Among 12 films with (100) faces, one with a density of states near the Fermi level of 0.30 states/eV per atom (tolerance 0.01 states/eV per atom) is sought. Each candidate is calculated in turn with RPBE in SIESTA. Known mean nearest-neighbour distances of the candidates, from earlier calculations:

```
candidate,crystal structure,film,mean nearest-neighbour distance (Å)
CoNi3Si4(100),–,"8 Å, Si at the surface",2.3111
MnAlGe(100),–,"8 Å, Mn at the surface",2.5000
Ti7C2N5(100),C2/m,9.4 Å,2.0442
NiSi(100),Pnma,7.7 Å,2.3123
Si2C(100),Imm2,4.8 Å,1.9558
WMoSi4(100),C2/m,7.8 Å,2.5723
CoNi3Si3Sn(100),–,"8 Å, Sn at the surface",2.3198
HfMnAl2Ge2(100),–,"8 Å, Hf at the surface",2.4937
ZrNiGe2(100),Pmn2_1,7.9 Å,2.5386
InNi2Sb(100),Pmn2_1,5.7 Å,2.5872
VMnO4(100),Cmmm,12.6 Å,1.8512
MnAl2FeGe2(100),–,"8 Å, Fe at the surface",2.4893
```

For films with (100) faces, earlier results link a larger mean nearest-neighbour distance mostly to a higher density of states near the Fermi level. The next candidate is picked accordingly. For CoNi3Si4(100), tried first, the density of states near the Fermi level comes out at 0.49 states/eV per atom. The result is too high. Si2C(100), with the smaller mean nearest-neighbour distance of 1.9558 Å, follows and gives 0.55 states/eV per atom. The rule of thumb fails for Si2C(100): its result is further from the target. Mean nearest-neighbour distance does not settle it, so the search continues. To come down, the search turns to a smaller mean nearest-neighbour distance: VMnO4(100) (mean nearest-neighbour distance 1.8512 Å) yields 0.30 states/eV per atom. The result meets 0.30 states/eV per atom within the tolerance, and this crystal is the one looked for.